Screening crystals that contain gallium for a target density

Among 15 crystals that contain gallium, one with a density of 10.137 g/cm³ (tolerance 0.200 g/cm³) is sought. The density is calculated candidate by candidate using SevenNet-l3i5 in SevenNet. For each candidate, the mean atomic mass is known in advance:

```
candidate     structure  mean atomic mass (u)
Ga2InN3           I-4m2                    49
YSc2GaN4           R-3m                    38
AlGa3Cu4O8         C2/m                    39
Ga4In2SbAs4P         Pm                    80
Al5GaN6            C2/m                    24
AlGa5P3N3            Cm                    43
ScGa2InO6            Cm                    40
YGa4InN6             Cm                    47
Al2GaAsP2          Imm2                    43
GaInO3             R-3c                    47
LaGa3B4O12          R32                    29
Ga2InAu2       P6_3/mmc                   130
Hf2Ga2InN5         R-3m                    68
Sc2GaN3           P-3m1                    34
Li4Al3GaO8           P1                    19
```

Earlier results for crystals that contain gallium show that those with a higher mean atomic mass mostly have a higher density, which guides the choice of candidate.

First, AlGa3Cu4O8 is calculated: 5.801 g/cm³.

The result falls short of the target, so a crystal with a higher mean atomic mass is needed. Ga2InAu2, with 130 u, gives 10.129 g/cm³.

This is the crystal that matches 10.137 g/cm³, so the search finishes here.